## Screening crystals of four elements by volume per atom

Goal: a volume per atom of 13.37 Å³, to within 0.40 Å³. The candidates are 8 crystals of four elements. PET-OMat-S calculations in UPET are run for one at a time.

Known beforehand is the mean atomic mass of each candidate:

| candidate | structure | mean atomic mass (u) |
|---|---|---|
| Ru2Sb2TeS | P2_1 | 100.89 |
| CaLiGaP2 | I-4m2 | 35.74 |
| CdCu2SiS4 | I-42m | 49.48 |
| La4Mn3FeSi4 | I-42m | 74.05 |
| GaB4PN4 | R3m | 20.00 |
| Li2TaSbO6 | P4/m | 41.26 |
| Li2FeCo3O8 | R3m | 26.75 |
| La3Mg3Ga2Tl | P-6 | 92.61 |

The choice is guided by earlier results. In crystals of four elements, a higher mean atomic mass mostly comes with a larger volume per atom.

The search begins with CaLiGaP2. It gives 18.75 Å³.

Too high. We move to a lower mean atomic mass and pick GaB4PN4 (20.00 u). The result is 8.13 Å³.

A straight line through the last two results puts the target at a mean atomic mass of about 27.77 u. Of those left, Li2FeCo3O8 comes nearest, at 26.75 u. It gives 9.56 Å³.

After three runs, no match has turned up. The guiding rule, together with these results, places the wanted mean atomic mass between 26.75 u and 35.74 u. No candidate left to try lies inside that window. Of all the crystals computed, Li2FeCo3O8 came nearest, with 9.56 Å³.